Among 8 crystals of three elements, we seek one whose Fermi velocity equals 2.94 ×10⁵ m/s within 0.30 ×10⁵ m/s. The Fermi velocity is computed with AM05 in SIESTA, for a single candidate per run. Before these calculations, all structures were relaxed with r2SCAN. For every candidate, the mean atomic mass is known beforehand. It is given in the following table.

```
candidate  structure  mean atomic mass (u)
AgPd2Sn      Heusler                109.86
FePdO2          R-3m                 48.57
AuPd2Sn      Heusler                132.13
MnPt2Sn      Heusler                140.95
MnAu2Sn      Heusler                141.90
VGaSe2          R-3m                 69.65
LiPd2Sn      Heusler                 84.62
NbVC            P3m1                 51.95
```

To guide the choice, we rely on a trend seen in earlier results for crystals of three elements: where the mean atomic mass is higher, the Fermi velocity is mostly higher as well. For AgPd2Sn, the first candidate, the Fermi velocity is 9.28 ×10⁵ m/s. The result is above the target. We therefore choose a candidate with a lower mean atomic mass, namely FePdO2 (48.57 u), and obtain 1.53 ×10⁵ m/s. From a linear estimate through the two most recent results, the target should lie at a mean atomic mass of about 59.72 u. The next candidate is NbVC, with 51.95 u, and it gives 2.35 ×10⁵ m/s. Since we are below the target, we move to a higher mean atomic mass. VGaSe2, at 69.65 u, gives 4.10 ×10⁵ m/s. Here the search is closed with a negative result. The wanted crystal, aimed at 2.94 ×10⁵ m/s, should have a mean atomic mass from 51.95 u to 69.65 u, judging by the guiding rule and the data at hand. No untried candidate has a mean atomic mass there. Of all four runs, the one closest to the goal gave 2.35 ×10⁵ m/s for NbVC.